## Si2GeSn3N8 (Pm): biaxial strain in the (100) plane required for a given band gap

Objective: a band gap of 2.22 eV ± 0.01 eV for Si2GeSn3N8 (Pm), reached by adjusting the biaxial strain in the (100) plane. Method: HSE06@PBE, run in GPAW 26.7.0. The geometries were taken from a previous relaxation with PBE. The search is confined to -1, 0, +1 and +2 %, since runs are possible at these settings only.

At 0 %, the first calculation yields 2.28 eV.

Too high. With one point the trend is unknown, so -1 % is tried next, giving 2.31 eV.

Fitting a straight line to the last two results puts the target near +2.0 %. A run at +2 %, the nearest available setting, yields 2.14 eV.

A straight line through the last two runs reaches the target at about +0.6 %. The nearest available setting, +1 %, gives 2.22 eV.

The search ends here, since the result is close enough to the target. Total: four runs.